## SrCaSn (Pnma): setting the band gap by share of Sn replaced by Ge

This section looks for the share of Sn replaced by Ge that brings the band gap of SrCaSn (Pnma) to 0.29 eV within 0.01 eV. Each run is a vdW-DF-C09 calculation in SIESTA. You can pick from 0, 25, 50, 75 and 100 %, and no other settings are possible for the runs.

The first run, at 50 %, gives 0.33 eV.

The value is above the target, but from a single run we cannot tell the direction. A second run at 25 % gives 0.29 eV. That falls within the tolerance, so the search is finished.